Which biaxial strain in the (111) plane yields a band gap of 2.023 eV (within 0.004 eV) for CeO2 (fluorite)? We answer with PBEsol calculations in Elk 10.4.9. Runs are possible at -2, -1, 0, +1 and +2 %, and at no other setting.

The first run, at 0 %, gives 2.006 eV. The result lies below the target. To find the direction, we run at +2 %, which yields 1.956 eV. A straight line through the last two runs reaches the target at about -0.7 %. The nearest available setting, -1 %, gives 2.022 eV. We accept this result, since it falls within the tolerance around the target 2.023 eV. The search ends after three runs.